Selecting among crystals that contain tin by mean nearest-neighbour distance

A mean nearest-neighbour distance of 1.941 Å, to within 0.040 Å, is sought among 12 crystals that contain tin. Each candidate in turn is calculated with r2SCAN+rVV10 in the unnamed plane-wave code.

The table below gives the known mean atomic mass of each candidate.

<table>
<tr><th>candidate</th><th>structure</th><th>mean atomic mass (u)</th></tr>
<tr><td>WSnSe2S2</td><td>P-6m2</td><td>87.4</td></tr>
<tr><td>GeSnF4</td><td>P2_1</td><td>44.6</td></tr>
<tr><td>HgSnPb4S6</td><td>P-3m1</td><td>111.7</td></tr>
<tr><td>SiGe3Sn4O16</td><td>Immm</td><td>40.7</td></tr>
<tr><td>HfGeSn2O8</td><td>Pm</td><td>51.4</td></tr>
<tr><td>GeSnTeSe</td><td>Pm</td><td>99.5</td></tr>
<tr><td>SrCaSn2O6</td><td>I-42m</td><td>46.1</td></tr>
<tr><td>ZnSnS2</td><td>Pm</td><td>62.1</td></tr>
<tr><td>HfSnSe4</td><td>P-3m1</td><td>102.2</td></tr>
<tr><td>PtSnSe4</td><td>Imma</td><td>104.9</td></tr>
<tr><td>SnBiSbTe4</td><td>C2/m</td><td>137.1</td></tr>
<tr><td>Sn3N4</td><td>P6_3/m</td><td>58.9</td></tr>
</table>

Earlier results for crystals that contain tin show that those with a higher mean atomic mass mostly have a larger mean nearest-neighbour distance. This trend, which holds for crystals that contain tin, guides the choice of candidates. The first candidate is ZnSnS2, with a mean nearest-neighbour distance of 2.346 Å. The value is too high. A crystal with a lower mean atomic mass is taken next, SiGe3Sn4O16 (40.7 u), and gives 1.885 Å. The last two results, taken on a straight line, point to a mean atomic mass of about 43.3 u. Of those still untried, GeSnF4 (44.6 u) lies closest, and it gives 1.960 Å. The search therefore ends here, after three runs, with this crystal as the answer.